### Determination of the share of Cl replaced by F at which NaCl (rock salt) attains a specified band gap

Calculations with LDA in FLEUR are carried out at several values of the share of Cl replaced by F until the band gap of NaCl (rock salt) lies within 0.060 eV of 5.238 eV. The calculations start from structures relaxed beforehand with PBEsol. Calculations are available at the following settings only: 0, 25, 50, 75 and 100 %.

A first run at 50 % gives 4.933 eV.
The value falls short of the target. As one run does not reveal the direction, 75 % is tried next, giving 5.247 eV.
The result meets the target within the tolerance, and the search stops here, after two runs.
An interpolation between the runs places the exact value of 5.238 eV at about 74.3 %.